**Identification of a crystal with a given density among crystals that contain hafnium**

The question is which of 10 crystals that contain hafnium has a density of 9.87 g/cm³, within 0.20 g/cm³. The density is calculated for one candidate at a time with revPBE in GPAW. For all candidates the mean atomic mass is available in advance. It is listed below.

```
candidate  structure  mean atomic mass (u)
HfAl2PbO6     P4/mmm                  53.6
HfTiB2        Pmc2_1                  62.0
HfC           P6_3mc                  95.3
ZrHfO4         P-4m2                  55.6
HfSiO4      I4_1/amd                  45.1
Hf2Pd         I4/mmm                 154.5
HfTiO4         I-4m2                  48.4
HfWC            P3m1                 124.8
HfS          WC type                 105.3
HfTaMo2       P4/mmm                 137.8
```

In earlier results for crystals that contain hafnium, the mean atomic mass and the density mostly rise together, a higher mean atomic mass corresponding to a higher density. This trend directs the search. The first candidate is HfTaMo2, whose density comes out as 12.82 g/cm³. This is too high, so a crystal with a lower mean atomic mass is taken next: HfC, with a mean atomic mass of 95.3 u. It gives 9.82 g/cm³. Since this crystal matches the target of 9.87 g/cm³, the search concludes with it.